Share of O replaced by Cl needed for a given lattice parameter a in CaMo2PbO8 (I-4)

The lattice parameter a of CaMo2PbO8 (I-4) is to be brought to 5.39 Å, within 0.01 Å, by varying the share of O replaced by Cl. Each run is an r2SCAN calculation in the unnamed plane-wave code. Only the settings 0, 3.12, 6.25 and 12.5 % are available for runs.

Starting at 12.5 %, the result is 5.50 Å. The value from the first run, taken at an end of the range, is too high. This leaves the settings on one side only, and 6.25 % comes next, giving 5.44 Å.

A straight line through the last two runs reaches the target at about 1.0 %. The nearest available setting is 0 %, which gives 5.35 Å. A linear estimate from the last two runs gives about 2.8 %. The next run uses the nearest setting, 3.12 %, and gives 5.39 Å. That is within the tolerance. The search stops here, after four runs.

The runs above, listed in the order in which they were carried out:

```json
[
  {"share replaced (%)": 12.5, "a (Å)": 5.50},
  {"share replaced (%)": 6.25, "a (Å)": 5.44},
  {"share replaced (%)": 0, "a (Å)": 5.35},
  {"share replaced (%)": 3.12, "a (Å)": 5.39}
]
```